This search looks for the pressure at which Ga2BiAs (P-4m2) has a Fermi velocity of 9.665 ×10⁵ m/s, within 0.020 ×10⁵ m/s. Each run uses LDA (VWN) in FLEUR MaX-R8.1. The input structures had been relaxed with r2SCAN. Runs are available only at 0, 0.5, 1, 1.5 and 2 GPa.

The first run, at 0.5 GPa, gives 9.587 ×10⁵ m/s.
This is below the target. A second run at 1 GPa is needed to see the trend. It gives 9.671 ×10⁵ m/s.
This value lies close enough to the target of 9.665 ×10⁵ m/s. The search is complete.